Finding the pressure at which YAs (rock salt) reaches a target volume per atom

At which pressure does the volume per atom of YAs (rock salt) reach 23.743 Å³, within 0.060 Å³? Runs with PBE in GPAW answer this. The choice is limited to 0, 1.5, 3 and 4.5 GPa, since calculations are possible at these settings and at no others.

The first run, at 0 GPa, gives 24.652 Å³. It is known that pressure lowers the volume per atom. Because the current value is too high, the next run used 1.5 GPa and obtained 24.192 Å³.

Drawing a straight line through the last two results puts the target near 3.0 GPa. The run at 3 GPa, the nearest setting, gives 23.771 Å³. That result is within the tolerance, and the search stops after three runs.